### The effective hole mass of Mo2SeS3 (C2/m) as a function of biaxial strain in the (100) plane

We want to find the biaxial strain in the (100) plane at which Mo2SeS3 (C2/m) has an effective hole mass of 1.373 mₑ, to within 0.008 mₑ. The calculations use GFN1-xTB in tblite. The crystal structures had been relaxed beforehand, using PBE+D3(BJ). Keep in mind that the runs are limited to -0.8, 0, +0.8 and +1.6 %.

The first run, at 0 %, gives 1.307 mₑ. Too low so far. A second run at -0.8 %, to learn the direction, gives 1.374 mₑ.

This lands close enough to 1.373 mₑ, and we stop. Between the runs, interpolation suggests 1.373 mₑ is reached precisely at about -0.788 %.